## Finding the biaxial strain in the (001) plane that gives BaZrHfPbO6 (Pmmm) a target band gap

This work finds, by PBEsol calculations with Quantum ESPRESSO 7.5, the biaxial strain in the (001) plane for which the band gap of BaZrHfPbO6 (Pmmm) equals 3.45 eV to within 0.02 eV. Within this study, simulations are restricted to -1.5, 0, +1.5 and +3 %.

The first run, at +3 %, gives 3.15 eV. With the first run at an extreme setting falling short of the target, the search continues only toward the remaining side. At 0 %, the value is 3.42 eV. Since the previous step did not go far enough, −1.5 % is tried and returns 3.46 eV. This value is within the tolerance, and the search stops here after three runs.